**Screening of crystals that contain cadmium for a target band gap**

Question: which of 9 crystals that contain cadmium has a band gap of 0.897 eV, within 0.030 eV? The band gap is calculated with r2SCAN in VASP, one candidate at a time. Values of the mean nearest-neighbour distance from earlier calculations are given for each candidate in the table below.

```
candidate,structure,mean nearest-neighbour distance (Å)
Mg2CdSe2S,Imm2,2.50
Y2CdP2Br2,R3m,2.67
ZnCdTe2,R3m,2.70
SrCd2As2,P-3m1,2.82
BaCd2AsP,P4mm,2.77
GaIn3Cd2S8,C2,2.40
TiCd2SiO6,Fm-3m,1.96
Cd2TeSe,P-4m2,2.72
CdSn2Pb3Te6,Cmmm,3.13
```

In earlier results for crystals that contain cadmium, mean nearest-neighbour distance and band gap mostly move in opposite directions, with a larger mean nearest-neighbour distance corresponding to a smaller band gap. Candidates are chosen accordingly.

The first candidate is ZnCdTe2. Its band gap comes out as 1.216 eV. Above target, so the next choice is SrCd2As2, with a larger mean nearest-neighbour distance of 2.82 Å. It yields 0.654 eV. A straight line through the last two results puts the target at a mean nearest-neighbour distance of about 2.77 Å. Of the remaining candidates, BaCd2AsP comes nearest (2.77 Å). It gives 0.667 eV. The value is below the target. The next candidate, Cd2TeSe, has a smaller mean nearest-neighbour distance (2.72 Å) and gives 0.915 eV. This meets the target within the tolerance, and the search among the crystals ends here.